Finding the biaxial strain in the (111) plane that gives CdSe (zinc blende) the desired density

The aim here is to find the biaxial strain in the (111) plane at which the density of CdSe (zinc blende) reaches 5.67 g/cm³ within 0.01 g/cm³, using PBEsol calculations in VASP 6.6.1. Runs are available at -1.5, -0.75, 0, +0.75 and +1.5 % and at no other settings, which means the setting in question can only be one of these.

Starting at 0 %, the calculation gives 5.63 g/cm³. It is known that stretching a crystal usually lowers its density. With the current value too low, this pointed the search toward -1.5 %, and the run there gave 5.72 g/cm³. A straight line through the last two runs reaches the target at about -0.67 %, so the nearest available setting, -0.75 %, is taken next and gives 5.67 g/cm³. After three runs, the setting -0.75 % gives 5.67 g/cm³ and thus meets the target of 5.67 g/cm³.